Searching among crystals that contain lanthanum for a given longitudinal speed of sound

The question is which of 11 crystals that contain lanthanum reaches a longitudinal speed of sound of 5.39 km/s, within 0.09 km/s. We answer it by calculating one candidate after the other with PBEsol in the unnamed code. Earlier calculations give the following values of volume per atom for the candidates.

```
candidate           volume per atom (Å³)
LaNdS2 (P4/mmm)                    23.73
LaTaO4 (P2/c)                      13.55
LaScAlGaO6 (R3)                    10.78
LaScO3 (P-6m2)                     18.26
KLaZrO4 (P4/nmm)                   15.65
LaGa3 (Cu3Au type)                 21.22
LaInGe (P6_3/mmc)                  25.28
LaYAl6 (P-6m2)                     20.44
LaSi2Ge2 (P-3m1)                   21.05
LaAl (CsCl type)                   26.41
LaSbO3 (R3m)                       20.43
```

Earlier results for crystals that contain lanthanum show that those with a larger volume per atom mostly have a lower longitudinal speed of sound. We use this to guide the choice.

The search opens with LaNdS2. Its longitudinal speed of sound is 4.84 km/s.

The value lies below the target. Moving to a smaller volume per atom, we calculate LaGa3, whose volume per atom is 21.22 Å³, and get 4.13 km/s.

For LaGa3, the result went the wrong way despite the rule of thumb. Clearly the volume per atom does not decide everything, and the search goes on. We fall short of the target, so the next candidate is KLaZrO4, with a smaller volume per atom of 15.65 Å³. Its result is 5.39 km/s.

KLaZrO4 meets the target with 5.39 km/s, close enough to 5.39 km/s, after three runs.